The question is this. At which biaxial strain in the (010) plane does the strain normal to the plane of WMo3Te8 (Pmm2) reach 0.4 %, within 0.1 %? We answer it with calculations using rev-vdW-DF2 in VASP. Not every setting can be computed. The runs are limited to -1.6, -0.8, +0.8 and +1.6 %.

Our first run is at +1.6 %. It yields −0.8 %.

Here the result is too low. Since a crystal that is stretched in a plane usually gets thinner across it, we can tell where to look rather than guess. The next run uses −0.8 %, and it yields 0.4 %. That value is near enough to the target, so we stop after two runs.